At which pressure does the density of BaO2 (I4/mmm) come to 5.757 g/cm³, within 0.030 g/cm³? I answered this with PBEsol calculations in Quantum ESPRESSO 7.5. The settings are limited to 0, 2.5, 5, 7.5 and 10 GPa, so any run has to use one of them.

I began with a run at 5 GPa and got 6.080 g/cm³. The value so far is too high. Since pressure raises the density, I moved to 2.5 GPa, which gave 5.926 g/cm³. The last two runs put the target at about -0.2 GPa on a straight line. At 0 GPa, the nearest available setting, I got 5.756 g/cm³. Since this lies within the tolerance, no further runs were needed. The search took three runs in total.